Finding the pressure that gives Mg2TiO4 (spinel) a chosen lattice parameter a

Let's find the pressure at which the lattice parameter a of Mg2TiO4 (spinel) hits 8.34 Å, within 0.01 Å. We use LAMMPS with rigid-ion Morse for each run. The settings we can run are 0, 2.5, 5, 7.5 and 10 GPa, and those are the only ones available to us.

A first run at 0 GPa gives 8.46 Å.
Here the physics tells us where to go: pressure usually shortens the lattice parameters. Our value is too high, so we step to 2.5 GPa and get 8.42 Å.
Putting a straight line through the last two results puts the target at roughly 7.5 GPa. The closest setting is 7.5 GPa, and there we get 8.34 Å.
That is within the tolerance of the target, so the search ends here.